At what pressure does the volume per atom of SrZn2P2 (P-3m1) reach 17.93 Å³, within 0.10 Å³? We answer this with PET-MAD-S 1.6 calculations in UPET. We can carry out calculations at 0, 3, 6 and 12 GPa, and at no other settings.

Starting at 0 GPa, we obtain 20.49 Å³. The value so far is too high. Since pressure lowers the volume per atom, the next run uses 3 GPa, which gives 19.64 Å³. Since the last step did not go far enough, we went on to 6 GPa. It gives 18.95 Å³. From the last two runs, a linear estimate gives roughly 10.4 GPa. The run at 12 GPa, the closest available, yields 17.87 Å³. That falls within the tolerance, which ends the search after four runs.

Every run mentioned above appears in the table that follows, listed in order of calculation.

```
pressure (GPa),volume per atom (Å³)
0,20.49
3,19.64
6,18.95
12,17.87
```